### GaP (zinc blende): transverse strain as a function of strain along [001] under uniaxial stress

The question is at which strain along [001] under uniaxial stress the transverse strain of GaP (zinc blende) reaches 0.3 %, within 0.1 %. Calculations with r2SCAN+D3(BJ)-ATM in the unnamed code answer it. The permitted settings are -1.6, -0.8, +0.8 and +1.6 %. Runs at other settings are not possible.

A first calculation at +0.8 % yields −0.2 %.
It is known that a crystal that is stretched in one direction usually shrinks across it. The value reached so far is too low. The next run therefore uses −1.6 %. Its result is 0.5 %.
A linear estimate from the last two runs puts the target near −0.91 %. The run is made at −0.8 %, the closest setting. The result is 0.2 %.
The tolerance is met. The search is complete after three runs.